**Matching a target maximum zone-centre phonon frequency without LO shift within a set of crystals of three elements**

The target is a maximum zone-centre phonon frequency without LO shift of 383.51 cm⁻¹ ± 20.00 cm⁻¹. Among 13 crystals of three elements, candidates are calculated one by one using revPBE (SIESTA 5.4.2). Earlier calculations give the volume per atom of each candidate:

```
candidate  structure  volume per atom (Å³)
Ta2WN3         P-62m                 11.53
TiVGe4          F222                 16.06
ZnSiN2          P3m1                 10.97
BaTiO3          Amm2                 13.88
Al2AgPd      Heusler                 15.81
Al2PN          P-4m2                 15.34
Al3SbAs2        Imm2                 26.32
SnSiO4          Cmmm                 10.54
ZnIr2B2       I4/mmm                 11.47
AlBP2          P-4m2                 16.33
LiBiO3           R-3                 13.85
CdPbSe2         R-3m                 27.71
Pb2SeS          P3m1                 30.38
```

Candidates are ordered using a trend found earlier for crystals of three elements, in which a larger volume per atom mostly goes with a lower maximum zone-centre phonon frequency without LO shift. The first candidate, Al2AgPd, gives a maximum zone-centre phonon frequency without LO shift of 239.42 cm⁻¹. The last value lies below the target. Moving to a smaller volume per atom, Ta2WN3 (11.53 Å³) is calculated, and 642.34 cm⁻¹ is obtained. The last two points, taken as linear, give a volume per atom of about 14.28 Å³ for the target. The nearest remaining candidate, BaTiO3 with 13.88 Å³, gives 575.15 cm⁻¹. The next candidate, Al2PN, has a larger volume per atom of 15.34 Å³, chosen because the last result was too high. Its result is 502.79 cm⁻¹. The search ends without a match. Based on the results so far and the rule guiding the search, the sought crystal should have a volume per atom between 15.34 Å³ and 15.81 Å³, but none of the untried candidates falls in this range. The closest result is that of Al2PN, with 502.79 cm⁻¹.